Here, 13 crystals of four elements are candidates. One of them should have an onset of strong absorption of 1.74 eV, within 0.10 eV. The candidates are calculated one by one with r2SCAN, using VASP. For each candidate, band gap has already been calculated. The results are given in the table.

| candidate | band gap (eV) |
|---|---|
| CuTeCN (P6_3mc) | 1.55 |
| Mg2Zn3TeS4 (R3m) | 0.69 |
| BaSrAs2O6 (Cm) | 1.62 |
| CaMg2AsN (P4/mmm) | 0.40 |
| Sr2SiGeO6 (Pmma) | 1.70 |
| CaAu2SiS4 (I222) | 1.53 |
| In4Cu4Se5S3 (Imm2) | 0.18 |
| Mg2GaAgS4 (I-42m) | 2.62 |
| MgAg2GeSe4 (I-4) | 0.97 |
| Sc2In2N3F3 (C2) | 2.14 |
| CdCu2SiTe4 (Ama2) | 0.53 |
| CaMg2PN (P4/mmm) | 0.64 |
| Ca6SiSnO2 (P4/mmm) | 0.15 |

Earlier results for crystals of four elements show that those with a larger band gap mostly have a higher onset of strong absorption. This is used to guide the choice.

1. The search begins with CuTeCN. It gives 3.03 eV.
2. Too high a value is found. Next comes Mg2Zn3TeS4, whose band gap is smaller, at 0.69 eV. The result is 3.85 eV.
3. Against the rule of thumb, Mg2Zn3TeS4 led away from the target. Clearly, the band gap does not decide everything. Further candidates are tried. Since the result was too high, the search moved to Ca6SiSnO2, a crystal with a smaller band gap of 0.15 eV. Its value was 0.46 eV.
4. From a straight line through the last two results, about 0.35 eV is expected for the band gap. CaMg2AsN is nearest among those left, with 0.40 eV. It gives 1.80 eV.

This is the crystal that was looked for, and the search ends.